**Setting the biaxial strain in the (001) plane to reach a wanted density for RbNb2O5 (Cmmm)**

Let us find the biaxial strain in the (001) plane at which RbNb2O5 (Cmmm) reaches a density of 6.032 g/cm³, to within 0.010 g/cm³. We try settings one at a time, calculating each with VASP 6.6.1 at the PBEsol level. The available settings are limited to -2.25, -1.5, -0.75 and 0 %.

As a starting point we take -1.5 %, which gives 5.955 g/cm³. So far the result is too low. Here it helps that stretching a crystal usually lowers its density. Following that, we move to -2.25 %, which gives 6.037 g/cm³. That is within the tolerance of the target, so no further runs are needed.